# Search over the pressure for a target Fermi velocity in Sc (hcp)

We determine the pressure at which the Fermi velocity of Sc (hcp) reaches 2.490 ×10⁵ m/s within 0.010 ×10⁵ m/s, using PBE calculations in SIESTA. Calculations are available only at the following settings: 0, 1.5, 3 and 6 GPa.

The first run, at 0 GPa, gives 2.334 ×10⁵ m/s. With the first result, obtained at the end of the range, lying below the target, the remaining candidates all lie on one side. 3 GPa follows and yields 2.488 ×10⁵ m/s. This lies within the tolerance, and the search ends.